The question addressed here is which of 11 crystals that contain cadmium reaches a volume per atom of 28.28 Å³, allowing a deviation of 0.80 Å³. Candidates were calculated singly with PET-OMat-S in UPET 0.3.1.

The following table gives the previously known mean atomic mass for every candidate.

\begin{tabular}{lrr}
\hline
candidate & structure & mean atomic mass (u) \\
\hline
Cs4CdPb3Br12 & Im-3m & 111.2 \\
Mg7CdSi4 & P-43m & 32.9 \\
Mg7CdTe2S6 & P3m1 & 45.6 \\
Zn2Cd5S7 & R3m & 65.5 \\
CdCoF4 & Cmmm & 41.2 \\
MgCd4SeS4 & R3m & 68.1 \\
Cd4HgSe5 & R3m & 104.5 \\
MgCd4Te5 & I-4m2 & 111.2 \\
CdAg2I4 & I-42m & 119.4 \\
Cd3Hg3SeS5 & Cm & 98.2 \\
Mg5CdAs4 & P-42m & 53.4 \\
\hline
\end{tabular}

In earlier results for crystals that contain cadmium, crystals with a higher mean atomic mass have mostly shown a larger volume per atom. This observation is used to choose among the candidates.

For CdAg2I4, the first candidate, the calculated volume per atom is 40.54 Å³. The value lies above the target. Zn2Cd5S7, whose mean atomic mass is lower at 65.5 u, is therefore calculated next and gives 24.41 Å³. Linear estimate from the last two results: a mean atomic mass of about 78.4 u. The closest remaining candidate is MgCd4SeS4, at 68.1 u. It gives 26.26 Å³. To raise the result, a candidate with a higher mean atomic mass is needed. Cd3Hg3SeS5, at 98.2 u, gives 27.18 Å³. The value lies below the target. Cd4HgSe5, whose mean atomic mass is higher at 104.5 u, is therefore calculated next and gives 30.08 Å³. No untried candidate has a mean atomic mass in the range from 98.2 u to 104.5 u, which is where the results so far and the guiding rule place the wanted crystal. The search therefore stops here. The nearest value obtained was 27.18 Å³, for Cd3Hg3SeS5.